Here the search runs over 8 crystals that contain silicon. The aim is a volume per atom of 21.5 Å³, within 0.5 Å³, and each candidate is calculated separately with LDA in CP2K. The mean atomic mass is already known for all candidates. It is listed in the following table.

| candidate | mean atomic mass (u) |
|---|---|
| SiGe (Pmm2) | 50 |
| SiO2 (fluorite) | 20 |
| Al8Si2GeC3 (Cm) | 27 |
| CoNiSi4 (P4/nmm) | 38 |
| Si4Ge11Sn (Pm) | 64 |
| LaNi2Si (R-3m) | 71 |
| Si5GeN8 (I-4) | 23 |
| SiGe3Sn4 (P3m1) | 90 |

Within crystals that contain silicon, earlier results show a higher mean atomic mass mostly paired with a larger volume per atom, and this is what guides the choice here.

The search starts with Al8Si2GeC3. Its volume per atom is 15.2 Å³. The result lies below the target. We therefore turn to a crystal with a higher mean atomic mass, namely SiGe (50 u), and obtain 20.6 Å³. Since the value is too low, the next candidate is Si4Ge11Sn, with a higher mean atomic mass of 64 u. Its result is 21.8 Å³. The result meets the target of 21.5 Å³ within the tolerance, and this crystal is the one sought.